This part asks at which strain along [100] under uniaxial stress the minimum direct gap of AlGaIn2N4 (Cm) comes to 1.508 eV, with a tolerance of 0.007 eV. To answer this, calculations were run with HSE06@PBE in GPAW. A separate method, PBEsol, was used to relax the crystal structures before these calculations were made. No settings other than -0.75, 0, +0.75 and +1.5 % can be used in the calculations.

The first run, at 0 %, gives 1.605 eV. The result lies above the target, but with only one run it is not clear which way to move. A second run at +0.75 % gives 1.562 eV. The last two results suggest, using a straight line, that the target lies at about +1.69 %. The run at +1.5 %, the nearest available setting, gives 1.511 eV. This is within the tolerance of the target, so the search ends here.